Calculations with PBE in VASP were used to find the share of S replaced by Se at which the mean nearest-neighbour distance of ZrS2 (single layer) is 2.6470 Å, within 0.0070 Å. The setting can only take the values 0, 25, 50, 75 and 100 %.

First run, at 100 %: 2.7058 Å.

Too high at the extreme setting means the remaining settings are all on one side. The next run uses 50 % and returns 2.6162 Å.

Fitting a line through the last two results puts the target near 67 %. I ran the nearest setting, 75 %: 2.6496 Å.

This meets the target within the tolerance. Total: three runs.